We search 11 crystals that contain vanadium for a volume per atom of 34.08 Å³, within 0.20 Å³. Each candidate is calculated in turn with PBE+D3(BJ) in VASP. The candidates and their known mean atomic mass are listed here.

| candidate | structure | mean atomic mass (u) |
|---|---|---|
| VW3Se6S2 | Pm | 95 |
| Ti2V2SeS7 | Pm | 42 |
| VClO | Pmmn | 34 |
| VSe2 | R-3m | 70 |
| V2W2SeS7 | Pm | 64 |
| ZrHfVSe6 | P3m1 | 88 |
| TiVI6 | P-31m | 108 |
| VSn2Se4S2 | Cm | 74 |
| TaVW2S8 | Pmm2 | 71 |
| TiVSe3S | Pm | 61 |
| VTeS | P-3m1 | 70 |

For crystals that contain vanadium, a higher mean atomic mass mostly goes with a larger volume per atom. The choice of candidate follows this.

1. VClO is calculated first. The volume per atom is 16.12 Å³.
2. This is too low. A crystal with a higher mean atomic mass is next: TiVI6, with 108 u. It gives 34.00 Å³.

That is within the tolerance, so this crystal is the one sought. The search took two runs.